We search among 13 crystals that contain carbon for a crystal with a Debye temperature of 425 K, within 10 K. We calculate the Debye temperature for one candidate at a time with PET-MAD-S 1.6 in UPET.

We list the volume per atom of all candidates, taken from earlier calculations, in the table below.

```
candidate           volume per atom (Å³)
TiTaCN (P4/mmm)                   10.391
In2CS (P3m1)                      20.907
HfTiC2 (P4/mmm)                   11.433
Ga2InAg3C3 (P-62m)                16.118
Nb4CN2 (I4/mmm)                   12.266
Ta3VC2 (P3m1)                     13.112
GeSn4C3 (P-43m)                   18.826
HfTiCN (Cm)                       11.016
HfMoC (P3m1)                      13.911
Ti4VC2N3 (R3m)                     9.597
ZrHf5C2N4 (C2/m)                  12.048
ZrNbCN (P3m1)                     11.694
Mg2Ge2SeC2S (Fmm2)                17.436
```

The choice of candidates follows a trend seen in earlier results for crystals that contain carbon. In these, a larger volume per atom usually comes with a lower Debye temperature. We start with TiTaCN and obtain a Debye temperature of 610 K. This is too high, so we turn to a crystal with a larger volume per atom: HfMoC, with a volume per atom of 13.911 Å³, gives 344 K. From a straight line through the two most recent results, the target corresponds to a volume per atom of about 12.839 Å³. The closest remaining crystal is Ta3VC2 (13.112 Å³), with a result of 418 K. The value matches the target of 425 K within the tolerance, so this crystal ends the search after three runs.